# Finding the strain along [110] under uniaxial stress that gives SiC (zinc blende) a target band gap

The goal is the strain along [110] under uniaxial stress that brings the band gap of SiC (zinc blende) to 1.01 eV, within 0.02 eV. We calculate with PBEsol in Quantum ESPRESSO. A run is possible at -2.4, -1.6, -0.8 and 0 %, and at no setting in between or beyond.

The first run, at 0 %, gives 1.24 eV. A value that is too high at the outermost setting leaves only one direction open. The search therefore tries -1.6 % next and obtains 1.07 eV. From a linear estimate through the last two points, the target lies near -2.16 %. We take -2.4 %, the nearest setting, and get 0.98 eV. The search ends without a match. The target of 1.01 eV lies between the results for the neighbouring settings -2.4 % and -1.6 %, yet both miss the tolerance. Of the two, -2.4 % comes closest with 0.98 eV. Linear interpolation puts the target at roughly -2.13 %.